Searching among point defects in crystals that contain nitrogen for a given change in volume per atom

Among 11 point defects in crystals that contain nitrogen, we seek one with a change in volume per atom of 5.2 % (within 0.3 %). Candidates are calculated singly, with PBEsol in VASP 6.6.1, until one meets this. Previous calculations provide the distance to the site's neighbours of each candidate, and the table below gathers them together.

| candidate | crystal structure | defect | mean distance to neighbours (Å) |
|---|---|---|---|
| Si2N2O | Cmc2_1 | Cl-doped, cell of 30 atoms | 2.2119 |
| AlGa7N8 | Cm | 6.25% C | 1.9587 |
| Ge3N4 | P6_3/m | Si-doped, cell of 28 atoms | 1.7514 |
| TiWN2 | P-6m2 | 12.5% C | 2.1559 |
| ZrTi2CN2 | I4mm | B-doped, cell of 30 atoms | 2.2393 |
| AlIn2AsN2 | Pm | 25% Se | 2.5822 |
| GaIn5As2N4 | P31m | Si-doped, cell of 36 atoms | 2.4973 |
| LiRuN | P6_3mc | Os-doped, +1.6% biaxial strain in the (0001) plane, cell of 24 atoms | 1.8978 |
| InAlN2 | P3m1 | 5.56% O, +1% biaxial strain in the (0001) plane | 2.0974 |
| Ga2AsN | R3m | 14.3% S | 2.5547 |
| Hf5SiN8 | F-43m | 10% Al | 2.1255 |

Since earlier results for point defects in crystals that contain nitrogen show the change in volume per atom mostly to be larger when the distance to the site's neighbours is larger, the candidates are chosen with this in mind. The search begins with TiWN2 with 12.5% C, for which the calculation gives 0.7 %. The result is below the target. We therefore move to a larger distance to the site's neighbours and take Si-doped GaIn5As2N4 (2.4973 Å), which gives −0.3 %. Here the rule of thumb fails, as Si-doped GaIn5As2N4 is further from the target. Since distance to the site's neighbours is not all that counts, we proceed with the search. As the result lies below the target, the next choice is AlIn2AsN2 with 25% Se, with a larger distance to the site's neighbours of 2.5822 Å. It gives 15.0 %. The last two results, taken on a straight line, point to a distance to the site's neighbours of about 2.5278 Å. We therefore take Ga2AsN with 14.3% S, whose distance to the site's neighbours of 2.5547 Å is nearest, and obtain 5.2 %. That matches the target, 5.2 %, and the search ends here.